The question is at which pressure the lattice parameter a of Nb3Mo3C4 (P4mm) reaches 3.089 Å, within 0.001 Å. Calculations with PBEsol in VASP 6.6.1 are used to answer it. Runs can be carried out at 0, 2.5, 5 and 7.5 GPa, and at no other setting.

At 0 GPa, the first calculation gives 3.106 Å.
So far the value is too high. The relevant fact is that pressure usually shortens the lattice parameters. Accordingly, 5 GPa is tried next. Its result is 3.088 Å.
This meets the target of 3.089 Å within the tolerance. Two runs were needed in total.
The exact target of 3.089 Å would correspond to about 4.72 GPa, by interpolation between the runs.